The aim is to find the pressure at which the volume per atom of Na2O (antifluorite) reaches 14.1 Å³, to within 0.1 Å³. The volume per atom is calculated with PBEsol in Quantum ESPRESSO. Calculations are available only at the following settings: 0, 5, 10 and 15 GPa.

The first run, at 5 GPa, gives 13.0 Å³.

The next run uses 0 GPa and gives 14.2 Å³. This choice follows from the value so far being too low, since pressure lowers the volume per atom.

This value is acceptable, being within the tolerance, and the search concludes with two runs in all.

Between the runs, interpolation puts exactly 14.1 Å³ at about 0.42 GPa.